The question is at which thickness of a film with (10-10) faces the band gap of InN (wurtzite) reaches 0.161 eV, within 0.020 eV. I answered it with PBEsol calculations in the unnamed plane-wave code. The setup allows runs at 6.1, 9.2, 12.3 and 15.3 Å and at no other settings.

Run one, at 6.1 Å: 0.626 eV. With the first run at the limit of the range giving a value that was too high, every remaining setting lies on one side of it. Next in line was 9.2 Å, which gave 0.344 eV. The last step went the right way but not far enough, so the next run is at 15.3 Å, further on. It gives 0.154 eV. That is close enough to 0.161 eV, so no further runs are needed.